# Effect of biaxial strain in the (0001) plane on the density of HfAl2 (P6_3/mmc)

Target: a density of 7.218 g/cm³ for HfAl2 (P6_3/mmc), within 0.010 g/cm³. Setting varied: biaxial strain in the (0001) plane. Method: MACE-MPA-0 in MACE 0.3.16. The data set covers 0, +1, +2 and +3 % and no other settings.

At 0 %, the first run gives 7.405 g/cm³. So far the result is too high. We know that stretching a crystal usually lowers its density. This points to +2 %, which gives 7.217 g/cm³. That is within the tolerance. In total the search took two runs. The runs can be interpolated. This puts exactly 7.218 g/cm³ at about +1.99 %.